The task: find one of 9 crystals of space group P3m1 whose maximum zone-centre phonon frequency without LO shift is 166 cm⁻¹, within 20 cm⁻¹. We calculate candidates one by one with SevenNet-0 in SevenNet 0.13.0. We already know the bulk modulus of every candidate from earlier calculations. Here they are.

\begin{tabular}{lr}
\hline
candidate & bulk modulus (GPa) \\
\hline
Al6AsP5 & 83.6 \\
SiC & 206.3 \\
TaWCN & 306.3 \\
ZrHfSnSe6 & 60.5 \\
ScAgS2 & 62.1 \\
Hf2TiCN2 & 248.6 \\
MgNiO2 & 154.9 \\
Al3NiCu & 126.7 \\
Ti2NbAlC2 & 167.5 \\
\hline
\end{tabular}

We draw on earlier results for crystals of space group P3m1. In these, a higher bulk modulus mostly means a higher maximum zone-centre phonon frequency without LO shift. That steers the choice. Ti2NbAlC2 goes first. It gives 646 cm⁻¹. Too high. ZrHfSnSe6 has a lower bulk modulus, 60.5 GPa. Its result is 165 cm⁻¹. This is within the tolerance of the target, and the search stops after two runs.